For Li2Be2TeC (P4mm), the pressure is to be found at which the volume per atom comes to 11.525 Å³, with a tolerance of 0.100 Å³. The runs are done with PW91 in GPAW. Runs may be carried out at 0, 5, 10, 15 and 20 GPa, and at no other settings.

A starting run at 0 GPa yields 13.246 Å³. It is known that pressure lowers the volume per atom. With the current value too high, the search was therefore moved to 5 GPa, which gave 12.192 Å³.

The last two runs are joined by a straight line, which meets the target at about 8.2 GPa. The nearest setting, 10 GPa, gives 11.515 Å³. The target of 11.525 Å³ is reached within the tolerance. No further settings were tried.

A complete list of the runs described above is given in the following table, in order of execution.

| pressure (GPa) | volume per atom (Å³) |
|---|---|
| 0 | 13.246 |
| 5 | 12.192 |
| 10 | 11.515 |